Finding the biaxial strain in the (001) plane at which Cu4Au3 (Imm2) reaches a wanted density

At which biaxial strain in the (001) plane does the density of Cu4Au3 (Imm2) reach 14.591 g/cm³, within 0.010 g/cm³? We answer this with PET-OMAD-S calculations in UPET. Runs can be performed at -2, -1, 0, +1 and +2 %, but not at any intermediate setting.

A first run at -1 % gives 14.527 g/cm³. Given that stretching a crystal usually lowers its density, we step from a result that is too low to -2 %. There we find 14.585 g/cm³. This lies within the tolerance, which completes the search.